**On the pressure at which TiAl (P4/mmm) attains a set Fermi velocity**

The search concerns TiAl (P4/mmm): which pressure gives a Fermi velocity of 4.190 ×10⁵ m/s, within 0.004 ×10⁵ m/s? It is carried out with r2SCAN in Quantum ESPRESSO. The geometries used here come from an earlier relaxation with PBEsol. Runs can be performed at the following settings only: 0, 2, 4, 6 and 8 GPa.

The first run is made at 0 GPa. Result: 4.144 ×10⁵ m/s.

The result from the first run, made at one end of the settings, is too low. The search is thus confined to one side, and 2 GPa follows. The value obtained is 4.169 ×10⁵ m/s.

A straight line through the two latest results meets the target at about 3.7 GPa. The setting 4 GPa is taken as nearest and gives 4.192 ×10⁵ m/s.

This is within the tolerance of the target, and the search ends.